Among 13 films with (11-20) faces that contain sulfur, a crystal with an ionisation energy of 4.62 eV, within 0.08 eV, was sought. Candidates were calculated one after another using PBE in GPAW. For each candidate, band gap was available from earlier calculations and is shown here.

```
candidate         crystal structure   film  band gap (eV)
SnPb2Se2S(11-20)               P3m1  4.3 Å          1.400
Zn2SeS(11-20)                   R3m  4.0 Å          2.610
BaPbSeS(11-20)                  R3m  6.8 Å          1.194
PbSnS2(11-20)                  R-3m  4.2 Å          1.491
Zn2CdHgS4(11-20)               P3m1  4.0 Å          2.176
ZnCd2SeS2(11-20)               P3m1  8.3 Å          1.657
Ga2CS(11-20)                    R3m  8.8 Å          0.697
NaYS2(11-20)                   R-3m  8.0 Å          2.485
Sc2CS(11-20)                   P3m1  5.7 Å          1.013
Al2CS(11-20)                    R3m  8.7 Å          0.624
In2CS(11-20)                    R3m  3.8 Å          1.011
Cd2TeS(11-20)                   R3m  4.4 Å          2.030
Mg2ZnTe2S(11-20)               P3m1  6.5 Å          2.065
```

Candidates were picked using a trend seen in earlier results for films with (11-20) faces that contain sulfur, where those with a larger band gap mostly showed a higher ionisation energy. Mg2ZnTe2S(11-20) was calculated first and gave 5.67 eV. Being too high, the value called for a crystal with a smaller band gap. BaPbSeS(11-20), at 1.194 eV, was chosen and gave 4.05 eV. The last two results, joined by a straight line, suggested a band gap of about 1.500 eV. The next run was therefore for PbSnS2(11-20), at 1.491 eV, and gave 4.77 eV. A straight line through the last two results put the target at a band gap of about 1.429 eV. Of the remaining candidates, SnPb2Se2S(11-20) came nearest, with 1.400 eV, and it gave 4.69 eV. This crystal met the tolerance, and the search ended with it. In total, four runs were made.